Among 14 crystals that contain aluminium, a crystal with an elastic constant C33 of 94.9 GPa, within 10.0 GPa, is sought. Calculations with PET-OMAD-S in UPET are carried out for one candidate after another. Values of the formation energy from earlier calculations are given below for all candidates.

| candidate | structure | formation energy (eV/atom) |
|---|---|---|
| AlSn2N | P6_3/mmc | 0.32 |
| Ti3Ta2Al11 | P4mm | -0.35 |
| AlIn2As3 | P-3m1 | -0.11 |
| Y2AlP3 | P-6m2 | -1.03 |
| ScAlInN3 | P-3m1 | -1.02 |
| SrAl2Si2 | P-3m1 | -0.30 |
| ScAlInN3 | P3m1 | -1.01 |
| AlCu2Ag2 | I4mm | -0.05 |
| TiAlCu2 | P4mm | -0.21 |
| AlBiAsP | P3m1 | -0.01 |
| AlSbPN | R3m | -0.24 |
| AlAs | NiAs type | -0.26 |
| AlInBi2 | R-3m | 0.11 |
| ScAlN2 | P4/mmm | -1.57 |

The choice was guided by earlier results for crystals that contain aluminium, in which the elastic constant C33 is mostly lower where the formation energy is higher. The calculation for the first candidate, ScAlInN3 (P-3m1), yields 439.6 GPa. The last value lies above the target. Moving to a higher formation energy, AlInBi2 (0.11 eV/atom) is calculated, and 54.8 GPa is obtained. A straight line through the last two results puts the target at a formation energy of about -0.01 eV/atom. Of the remaining candidates, AlBiAsP comes closest (-0.01 eV/atom), and it gives 67.7 GPa. A straight line through the last two results puts the target at a formation energy of about -0.26 eV/atom. Of the remaining candidates, AlAs comes closest with -0.26 eV/atom, and it gives 153.1 GPa. The straight line through the two latest results indicates a formation energy of about -0.09 eV/atom. Among those left, AlIn2As3, at -0.11 eV/atom, is nearest. It yields 97.3 GPa. The target of 94.9 GPa is matched within the tolerance by this crystal, and the search was closed after five runs.